Task: set the biaxial strain in the (001) plane so that the basal-plane Drude plasma energy of AlCo (CsCl type) is 3.795 eV, within 0.007 eV. Method: r2SCAN. Program: the unnamed code. Calculations can be done at -1.6, -0.8, +0.8 and +1.6 % and at no other setting.

The first run, at -1.6 %, gives 3.718 eV. Run 1 was at an end of the available range. The value was too low. The search continues on the one remaining side. Setting +0.8 % gives 3.855 eV. A linear estimate from the last two runs gives about -0.25 %. The run is made at -0.8 %, the nearest setting. Result: 3.792 eV. The target 3.795 eV is met within the tolerance. The search ends here.